### Screening crystals of space group P-3m1 for a given volume per atom

Which of 15 crystals of space group P-3m1 has a volume per atom of 10.664 Å³, within 0.600 Å³? I calculate the volume per atom one candidate at a time with r2SCAN-L in VASP. The mean atomic mass is already known for each candidate, as listed below.

| candidate | mean atomic mass (u) |
|---|---|
| Cu2Sn3 | 96.6 |
| SiC | 20.0 |
| MgCdTe2 | 98.0 |
| In3Cu2 | 94.3 |
| MgCdS2 | 50.2 |
| Y3Mg2Sn | 72.3 |
| Y3Mg2In | 71.7 |
| MgCdSe2 | 73.7 |
| Mg2CrMoN4 | 31.6 |
| Y3Mg2Al | 57.1 |
| AuPd | 151.7 |
| CrMoP2 | 52.5 |
| SiGe | 50.4 |
| Ga3Cu2 | 67.3 |
| Al3Cu2 | 41.6 |

I rely on a trend from earlier results for crystals of space group P-3m1: those whose mean atomic mass is higher mostly have a volume per atom that is larger.

Starting with Al3Cu2, I obtain 14.581 Å³.

Too high. I pick SiC, with a lower mean atomic mass of 20.0 u, and get 10.643 Å³.

The search ends with SiC, at 10.643 Å³, after two runs.